Reaching a target effective hole mass in LuScSi2O7 (C2) by varying the biaxial strain in the (010) plane

Goal: an effective hole mass of 2.194 mₑ for LuScSi2O7 (C2), within 0.040 mₑ, by choosing the biaxial strain in the (010) plane. Method: PBE, run in CP2K. Runs are available only at -1.6, -0.8, 0 and +1.6 %.

The first run, at 0 %, gives 2.874 mₑ. Too high so far. We cannot yet tell which way to move. The second run, at -0.8 %, yields 2.897 mₑ. The last step made things worse. Going to +1.6 % instead, on the other side, gives 2.208 mₑ. This meets the target. At +1.6 %, the value is 2.208 mₑ. The search took three runs.